Selection of a crystal with a given band gap from crystals that contain oxygen

It is to be determined which of 12 crystals that contain oxygen reaches a band gap of 6.12 eV, with a tolerance of 0.20 eV. The calculations are run one candidate at a time in GPAW 26.7.0, with PBEsol. All structures had been relaxed beforehand, with PBE.

The mean atomic mass is already known for each candidate and is listed below.

```
candidate           mean atomic mass (u)
Bi2O3 (P-3m1)                      93.19
TiIr2RuO8 (Cmm2)                   55.11
Y2TaNbO8 (P-1)                     48.30
MgZn3O4 (P3m1)                     35.56
CO2 (P6_222)                       14.67
Mg2SiGeO6 (R3)                     24.53
WO3 (P1)                           57.96
Ba2NbInO6 (P4/mmm)                 57.84
ZrGeSn2O8 (I-4)                    44.11
MgTiO3 (R-3)                       24.03
Zr2Hf2H7O (Cmm2)                   46.87
BaZrAl2O6 (R32)                    37.85
```

The candidates were chosen with the help of a trend seen in earlier results for crystals that contain oxygen: where the mean atomic mass is higher, the band gap is mostly smaller.

For Zr2Hf2H7O, the first candidate, a band gap of 0.00 eV is calculated. Since the value is too low, a lower mean atomic mass is looked for. CO2 (14.67 u) is chosen and gives 6.04 eV. The search is complete at this point. The crystal sought is this one, found after two runs.